## A search over crystals that contain nickel for a target formation energy

Here is the question. Which of these 14 crystals that contain nickel has a formation energy of -0.19 eV/atom, within 0.02 eV/atom? We calculate the formation energy one candidate at a time, with PBEsol in VASP.

Each candidate comes with a known mean atomic mass. The table shows these values.

\begin{tabular}{lr}
\hline
candidate & mean atomic mass (u) \\
\hline
Co2Ni (CdI2 type) & 58.9 \\
Ni2CuSn (Pmm2) & 74.9 \\
CoNiP2 (Pmma) & 44.9 \\
Ni2RuSi6 (P-3m1) & 43.0 \\
AlNiRuW (F-43m) & 92.6 \\
FeNiPdPt (Pmmm) & 104.0 \\
Ni2PdSn (Heusler) & 85.6 \\
NiMoP2 (P-3m1) & 54.1 \\
Mn2Ni5Pt (Cmmm) & 74.8 \\
NiCu4AgBi2 (Pm) & 104.8 \\
CoNiRuGe6 (Imm2) & 72.7 \\
Zn4Ni3Cu (I4/mmm) & 62.6 \\
CoNiRuSi6 (I4mm) & 43.0 \\
MnFe4Ni5 (P2/m) & 57.2 \\
\hline
\end{tabular}

Here is a rule of thumb for crystals that contain nickel. When the mean atomic mass is higher, the formation energy is mostly higher, too. Earlier results support this, and we use it to choose. The first candidate is Ni2RuSi6. Its formation energy comes out at -0.43 eV/atom. Too low. We move to Zn4Ni3Cu, whose mean atomic mass is higher at 62.6 u. That gives -0.23 eV/atom. A linear estimate from the last two points says the mean atomic mass should be about 66.5 u. The closest remaining candidate is CoNiRuGe6, with 72.7 u. Its result is -0.18 eV/atom. That is close enough to the target. This crystal is the one, and it took three runs to find.